For GaIn5Se6 (single layer), the biaxial strain in its plane giving a minimum direct gap of 1.46 eV within 0.04 eV is located with TPSS calculations in VASP. Structural relaxation was carried out beforehand with PBE. The accessible settings are limited to 0, +1.2, +2.4 and +4.8 %.

The first run, at 0 %, gives 1.68 eV. The value from the first run, made at an extreme setting, exceeds the target. The search therefore moves to the settings on one side, starting with +1.2 %, which gives 1.47 eV. This lies within tolerance, so the search stops after two runs.